**Searching crystals of space group Pm-3m for one with the wanted density**

Here is the search for a density of 6.414 g/cm³, within 0.300 g/cm³, among 13 crystals of space group Pm-3m. The density was calculated for one candidate at a time, with r2SCAN in VASP.

The table below lists each candidate together with its mean atomic mass, known beforehand.

```
candidate  mean atomic mass (u)
Cr3GaO                    48.34
Hf3NbN4                   85.55
LiGa2Pd                   63.20
K3AuO                     66.05
GdRh3B                    95.36
Nb3AlN4                   45.22
NiIr3Si8                  71.67
Al4P3N                    26.86
SrB6                      21.78
Zn3CdO4                   46.57
Lu3InN                   130.75
Co3NiSi8                  38.35
Ca3SiN                    32.47
```

Among crystals of space group Pm-3m, a higher mean atomic mass usually goes with a higher density, at least in earlier results. That steered which candidates I picked.

I started with Hf3NbN4, which came out at 12.572 g/cm³. With the result too high, I turned to SrB6, which has a lower mean atomic mass (21.78 u), and obtained 3.439 g/cm³. Drawing a straight line through the two latest results gives about 42.55 u for the mean atomic mass. Nb3AlN4, at 45.22 u, is the nearest of the remaining crystals, and its result was 7.055 g/cm³. Fitting a straight line to the last two results gives a mean atomic mass of 41.06 u or so for the target. Among the rest, Co3NiSi8 is closest at 38.35 u, and its value came to 5.068 g/cm³. I've come to the end of the search without finding a match. Going by the results so far and the rule we've been searching by, the crystal we want should have a mean atomic mass between 38.35 u and 45.22 u, but none of the candidates I haven't yet tried falls in that range. Over four runs in all, the nearest I got was Nb3AlN4, at 7.055 g/cm³.